Using HSE06@PBE in GPAW, I search for the thickness of a film with (10-11) faces that gives LiNbO3 (R-3) an ionisation energy of 8.52 eV, with a tolerance of 0.02 eV. The crystal structures used here had been relaxed beforehand with PBE. Only the following settings can be used for a run: 4.3, 8.7, 13 and 17.3 Å.

My first run is at 4.3 Å and gives 8.30 eV.

Because the first run, at the end of the range, gave a value that was too low, I could only move in one direction. I chose 8.7 Å and obtained 8.52 eV.

The value is within the tolerance, which completes the search in two runs.